To find the thickness of a film with (11-20) faces at which the electron affinity of AlN (wurtzite) comes to 2.47 eV (within 0.01 eV), I ran HSE06 calculations in VASP 6.6.1. Before these runs, all structures were relaxed with PBE. As for the grid, it covers 6.3, 7.8, 9.4 and 11 Å and nothing in between, since no other settings could be run.

A first run at 7.8 Å yields 2.60 eV. To see which way to go from a value that is too high, a second run at 9.4 Å is needed. It gives 2.51 eV. That moved the right way but not far enough, so the next run is at 11 Å, further on. It gives 2.46 eV. Close enough: the result is within tolerance, and three runs were needed in total.